The search covers 15 crystals of space group Fm-3m for an effective electron mass of 0.45 mₑ, within 0.04 mₑ. Each candidate is run separately with PBE in SIESTA. All crystal structures had been relaxed with another method, PBEsol, before these runs. From earlier calculations, the candidates have the following minimum direct gaps:

```
candidate  minimum direct gap (eV)
SrCaSn2O6                    1.399
Sr2CdWO6                     3.169
HfTiGe2O6                    1.701
Ca2LaNbO6                    2.972
TaAlGe2O6                    2.047
LaNbSn2O6                    1.267
Mg2HfTiO6                    1.189
Ba2TiSnO6                    2.893
La2ScAlO6                    3.223
Ba2TiPbO6                    1.486
LaNbPb2O6                    1.664
K2ScTlBr6                    2.760
Sr2ZrPbO6                    2.637
TaPb2BiO6                    0.962
Ba2TaAlO6                    3.587
```

Among crystals of space group Fm-3m, those whose minimum direct gap is larger have mostly shown a larger effective electron mass in earlier results. The search uses this as a guide.

1. The search starts with SrCaSn2O6, which gives 0.19 mₑ.
2. Since the result falls short of the target, the next candidate is chosen with a larger minimum direct gap. This is HfTiGe2O6, with a minimum direct gap of 1.701 eV, and its calculation yields 0.27 mₑ.
3. A straight line through the two latest results reaches the target at a minimum direct gap of about 2.381 eV. Next is Sr2ZrPbO6, the closest left at 2.637 eV, giving 0.37 mₑ.
4. From the last two results, a straight line points to a minimum direct gap near 3.386 eV. La2ScAlO6 is nearest among those left, with 3.223 eV, and gives 0.60 mₑ.
5. Linear estimate: a minimum direct gap of about 2.841 eV. Nearest remaining candidate Ba2TiSnO6 (2.893 eV), result 0.46 mₑ.

The result meets the target of 0.45 mₑ, which ends the search with this crystal.